Finding the pressure that gives BP (wurtzite) a chosen maximum zone-centre phonon frequency without LO shift

This section looks for the pressure at which the maximum zone-centre phonon frequency without LO shift of BP (wurtzite) comes to 803 cm⁻¹ (to within 2 cm⁻¹). The calculations use GFN1-xTB in tblite 0.8.0. Calculations can be run only at the following settings: 0, 2.5, 5, 7.5 and 10 GPa.

We begin at 0 GPa, which gives 789 cm⁻¹. With the first run already at an end of the range and its value too low, there was just one direction left to go. Moving that way to 5 GPa gave 814 cm⁻¹. Drawing a straight line through the last two results, we expect the target at about 2.8 GPa. The nearest setting we can use is 2.5 GPa. It gives 802 cm⁻¹. That is close enough to the target to count, and the search ends here.